For Cu2O (Pn-3m), we look for the biaxial strain in the (111) plane at which the maximum zone-centre phonon frequency without LO shift equals 663.8 cm⁻¹ within 0.9 cm⁻¹. Each run uses PBEsol in VASP 6.6.1. Our calculations admit no settings other than -1.5, 0, +1.5 and +3 %.

A first calculation at 0 % returns 653.8 cm⁻¹. We are below the target but cannot yet tell which way to move, so we calculate at +1.5 % as well. This gives 653.3 cm⁻¹.

Moving the wrong way on the last step, we switch to −1.5 %, on the other side, and find 663.7 cm⁻¹. At −1.5 % the result, 663.7 cm⁻¹, matches 663.8 cm⁻¹ within the tolerance. This ends the search.